We search 10 films that contain lead for an ionisation energy of 5.8 eV. The tolerance is 0.1 eV. Candidates are calculated one after the other with LDA in GPAW. Before these calculations, all structures had been relaxed with PBEsol. Earlier calculations give the band gap of each candidate:

```
candidate,crystal structure,film,band gap (eV)
Pb3Te2S(100),I4/mmm,4.5 Å,1.083
Pb2TeSe(11-20),R-3m,8.9 Å,0.903
WPbO4(001),I4_1/a,11.9 Å,2.839
Pb3SeS2(001),Immm,12.7 Å,0.865
CdPbS2(100),Pmn2_1,7.7 Å,1.496
Ge2SnPb3Te6(110),–,"10 Å, Ge at the surface",0.381
Pb2SeS(110),P2/m,11.0 Å,0.626
ZrTiPb2O6(010),Amm2,16.0 Å,2.317
Cd3Ge5Pb2N10(11-20),–,"8 Å, Pb at the surface",0.503
Sn2Pb3Te3Se2(010),Imm2,9.4 Å,0.419
```

Among films that contain lead, those with a larger band gap mostly have a higher ionisation energy, according to earlier results. The search uses this trend.

We start with Pb2SeS(110). It gives 4.8 eV. Since this is too low, a crystal with a larger band gap is taken next: CdPbS2(100), with a band gap of 1.496 eV, which gives 5.5 eV. Below the target, the search moves to a larger band gap and takes ZrTiPb2O6(010) (2.317 eV). This gives 5.8 eV. This is the crystal sought. In total, three runs were made.